The task is to determine at which strain along [11-20] under uniaxial stress the volume per atom of Se (P3_121) comes to 27.125 Å³ within 0.020 Å³. Each run is an r2SCAN+D3(BJ) calculation in VASP 6.6.1. In this exercise the calculations can be carried out only at the settings -1, 0, +1 and +2 %, so the answer must be chosen from among these values.

Starting at 0 %, we find 27.001 Å³.

At this stage the value is too low. It is known that stretching a crystal usually gives it more volume, and so the setting +1 % should bring the value closer to the target. The run gives 27.118 Å³.

This is within the tolerance of the target, so the search ends here.